Goal: find the biaxial strain in the (110) plane at which Rh (fcc) has an in-plane stress of 6.2 GPa, within 1.0 GPa. We use AM05 calculations in VASP. Values are available at -2, -1, +1 and +2 %. Other settings have no entries.

We start at +2 %. This gives 11.6 GPa. Because more stretching needs more tensile stress, a value that is too high calls for a move to +1 %. The run with +1 % gives 6.1 GPa.

This is close enough to 6.2 GPa. The search is complete. By interpolation between the runs, the value 6.2 GPa lies at about +1.02 %.